A crystal with the target formation energy among crystals that contain hafnium

To find which of 12 crystals that contain hafnium has a formation energy of -3.63 eV/atom within 0.05 eV/atom, I calculated the candidates one by one with PBEsol in VASP.

Earlier calculations provide the mean nearest-neighbour distance for each candidate, as listed in the following table.

```
candidate	mean nearest-neighbour distance (Å)
Hf3Ni4Si (Pm)	2.48
ZrHfTa2S8 (P422)	2.42
ZrHf3O8 (P-42m)	2.06
HfCrRuN3 (I4mm)	2.06
Hf2CO (R-3m)	2.25
Hf2Ni8As3P (Amm2)	2.34
HfTiSi2 (Pmmm)	2.69
HfTi2V2N5 (R-3m)	2.09
ZrHf3Si2Ge2 (Pm)	2.59
HfTaSi2 (Pmmm)	2.64
HfTiSi3Ge (C2)	2.60
HfTi3Se8 (P-43m)	2.61
```

To choose among the candidates, I relied on earlier results for crystals that contain hafnium: in these, the formation energy is mostly higher where the mean nearest-neighbour distance is larger.

Starting with HfTiSi2, I obtain -0.56 eV/atom. The value is above the target. Moving to a smaller mean nearest-neighbour distance, I calculated ZrHf3O8, whose mean nearest-neighbour distance is 2.06 Å, and found -3.62 eV/atom. That is within the tolerance of the target, and I stopped the search at this crystal.